Question: which of 10 sheets that contain bismuth reaches an electron affinity of 4.16 eV, within 0.04 eV? I answer it one calculation at a time, with LDA in CP2K. I start from the mean nearest-neighbour distances calculated earlier for each candidate.

```
candidate            form  mean nearest-neighbour distance (Å)
BiSbTe2Se    single layer                                 2.95
BiI3             2 layers                                 3.06
BiSbCl6      single layer                                 2.66
Bi2Sb2Se5S   single layer                                 2.81
BiSbI6       single layer                                 3.02
Bi2Se3           2 layers                                 2.88
Bi2TeSe2         2 layers                                 2.92
LaBiS2O      single layer                                 2.49
Bi2Te2S      single layer                                 2.95
Bi3SbTe4Se2  single layer                                 2.92
```

Previous results for sheets that contain bismuth link mean nearest-neighbour distance and electron affinity. Those with a larger mean nearest-neighbour distance mostly have a smaller electron affinity, and I choose on that basis.

I start with Bi2Sb2Se5S. Its electron affinity comes out at 5.06 eV. The result is above the target, so the next pick has a larger mean nearest-neighbour distance. That is BiI3, with 3.06 Å, and it gives 4.18 eV. This crystal meets the target. Done after two runs.